We search 12 crystals of space group Cm for a bulk modulus of 105.0 GPa within 4.0 GPa, computing one candidate at a time with PET-OMAD-S in UPET. For each candidate we already know the volume per atom from previous calculations, as the table shows.

| candidate | volume per atom (Å³) |
|---|---|
| Ba3Pd6SbAs2P3 | 21.19 |
| SiGe9Sn2 | 24.32 |
| Si2Ge3Sn | 23.43 |
| Si2Ge2C | 16.54 |
| ScGaN2 | 12.39 |
| Si4GeSn2C | 20.63 |
| Cd6TeSe3S2 | 27.84 |
| ScAl2B5P8 | 14.55 |
| BeCd4Te3Se2 | 28.96 |
| Sc3AlGaN5 | 10.29 |
| Mg2Cd2SeS3 | 24.48 |
| GaB4As5 | 15.11 |

For crystals of space group Cm, previous calculations show that volume per atom and bulk modulus mostly move in opposite directions. A larger volume per atom thus points to a lower bulk modulus, and we choose accordingly.

The search begins with Si4GeSn2C. The calculation yields a bulk modulus of 80.3 GPa. Since the value falls short of the target, Si2Ge2C comes next, with a smaller volume per atom of 16.54 Å³. It gives 107.6 GPa. The value is close enough to 105.0 GPa, so this crystal is the answer.